## Search over biaxial strain in the (0001) plane for a chosen density of Ti6Si2B (P-62m)

Which biaxial strain in the (0001) plane brings the density of Ti6Si2B (P-62m) to 4.44 g/cm³, give or take 0.01 g/cm³? The answer comes from PET-OMAD-S calculations in UPET. Results are available for 0, +1, +2 and +3 %, and nowhere in between.

First, at +1 %: 4.53 g/cm³. It is known that stretching a crystal usually lowers its density. With the current value too high, the next setting is +2 %, and it gives 4.48 g/cm³.

By a linear estimate from the last two runs, the target lies at about +2.8 %. Running at +3 %, the nearest available setting, gives 4.44 g/cm³. With the target of 4.44 g/cm³ met within the tolerance, the search ends.

The table below lists every run described above, in the order in which they were made.

| strain (%) | density (g/cm³) |
|---|---|
| 1 | 4.53 |
| 2 | 4.48 |
| 3 | 4.44 |